**Dependence of the lattice parameter a of PdPt3Bi8 (R-3) on the share of Bi replaced by Sb**

This section determines the share of Bi replaced by Sb that brings the lattice parameter a of PdPt3Bi8 (R-3) to 9.43 Å, to within 0.02 Å, using MACE-MPA-0 as implemented in MACE. Calculations are available only at the settings 0, 12.5, 62.5, 87.5 and 100 %.

The initial run is made at 100 % and gives 9.29 Å. The result of the first run, made at an end of the range, is too low. Only settings on one side are left, and 87.5 % comes next, giving 9.43 Å. Since this value is within the tolerance of the target value, no further runs are needed.